Picking one of the crystals of space group P4/nmm by its minimum optical phonon frequency

We search 8 crystals of space group P4/nmm for a minimum optical phonon frequency of 61.58 cm⁻¹. The tolerance is 2.00 cm⁻¹. Candidates are calculated one at a time with r2SCAN in the unnamed code. Previous calculations already give one property for each candidate. That property is the volume per atom. The table shows it.

```
candidate  volume per atom (Å³)
LiMgSb                     21.5
TaNbN                      13.1
TaAlN                      13.1
LaFeSi                     20.1
TiTaN                      12.6
LiMgBi                     23.1
NaZnGe                     20.1
PbClF                      20.4
```

Earlier results for crystals of space group P4/nmm show a trend. Those with a larger volume per atom mostly have a lower minimum optical phonon frequency. We use this to guide the choice. We start with LaFeSi. The result is 95.04 cm⁻¹. We are above the target. We pick a crystal with a larger volume per atom. That is LiMgBi, with 23.1 Å³, and it gives 51.27 cm⁻¹. Drawing a straight line through the last two results gives about 22.4 Å³ for the volume per atom. Of those left, LiMgSb (21.5 Å³) is nearest: 75.42 cm⁻¹. The search ends here without a match. From the results so far and the rule that guided the search, the wanted crystal should have a volume per atom between 21.5 Å³ and 23.1 Å³. None of the untried candidates has a volume per atom in that range. The closest result was that of LiMgBi, at 51.27 cm⁻¹.